Using r2SCAN in GPAW, I searched for the biaxial strain in the (11-20) plane at which InTlB2O6 (R-3) has a band gap of 2.18 eV, within 0.01 eV. Keep in mind that calculations could only be done for -3, -2, -1 and 0 %.

First try: 0 %, which gives 2.14 eV. With the first run at the end of the range already too low, the search could only move one way. Running -2 % gave 2.23 eV.

A straight line through the last two runs reaches the target at about -0.9 %. The nearest available setting is -1 %, which gives 2.19 eV. That matches 2.18 eV within tolerance, so the search is done.